Target: a pressure of 2.0 GPa (within 0.3 GPa) for SnSe (rock salt). The volume per atom is varied and each setting is calculated with revPBE in the unnamed plane-wave code. The entries for this crystal cover 26.18, 27.271, 27.816 and 28.907 Å³ and no other settings.

The search begins at 27.816 Å³ with a result of 1.1 GPa.

The current result is too low, and a smaller volume means a higher pressure. The search therefore moves to 27.271 Å³. This gives 2.1 GPa.

This is within the tolerance of the target, and the search ends after two runs.

By interpolation between runs, 2.0 GPa corresponds to roughly 27.326 Å³.